**Matching a wanted density within a set of crystals of three elements**

Using UPET 0.3.1 with PET-OMat-S+D3(BJ), we calculate the density of 15 crystals of three elements one at a time, until one reaches 4.7 g/cm³ within 0.2 g/cm³. Each candidate comes with a known mean atomic mass, listed here.

| candidate | mean atomic mass (u) |
|---|---|
| Gd2SO2 (P-3m1) | 76 |
| Cs2TiF6 (P-3m1) | 48 |
| Zr3Si3N8 (Imm2) | 34 |
| InAlSb2 (P3m1) | 96 |
| VPO5 (P4/n) | 23 |
| InPS4 (I-4) | 46 |
| K8SeS3 (Pm-3m) | 41 |
| Cd2As3P (C2) | 80 |
| Al4As3P (Cm) | 45 |
| W4SeS7 (Cm) | 87 |
| Al4PN3 (P-6m2) | 23 |
| KLuS2 (R-3m) | 70 |
| KBaI3 (Pnma) | 111 |
| TiGeTe6 (C2/m) | 111 |
| Mg6TeS5 (C2) | 36 |

Among crystals of three elements, a higher mean atomic mass has mostly gone together with a higher density in earlier results. This helps us decide which candidate to try next.

Our starting candidate is Al4As3P. Its density turns out to be 3.4 g/cm³. The result is below the target. We therefore choose a candidate with a higher mean atomic mass, namely KLuS2 at 70 u, and obtain 4.8 g/cm³. This crystal is the one we were looking for, so the search ends here.